### Finding the pressure that gives SrHfSb6 (Cm) the required volume per atom

We want the pressure at which SrHfSb6 (Cm) has a volume per atom of 28.230 Å³, to within 0.200 Å³. The runs below use RPBE in SIESTA 5.4.2. Keep in mind that the calculations are available at 0, 1.5, 3 and 6 GPa and at no other settings.

At 0 GPa, the result is 30.738 Å³.
The current value is too high, and pressure lowers the volume per atom. This points to 3 GPa as the next setting. The run gives 28.304 Å³.
That result is close enough to the target, and the search ends.